We want to find the thickness of a hydrogen-capped film with (110) faces that brings the minimum direct gap of C (diamond) to 9.63 eV, within 0.06 eV. The minimum direct gap is calculated with non-SCC DFTB+LJ, using DFTB+. Only the settings 3.8, 5, 6.3 and 7.5 Å can be used for the calculations.

At 6.3 Å, the first calculation gives 8.61 eV. The result is too low. To see which way to move, a second run is made at 7.5 Å, giving 8.37 eV. The last step went the wrong way, so the next run is at 3.8 Å, on the other side. It gives 9.63 eV. With this result inside the tolerance, the search for 9.63 eV is complete after three runs.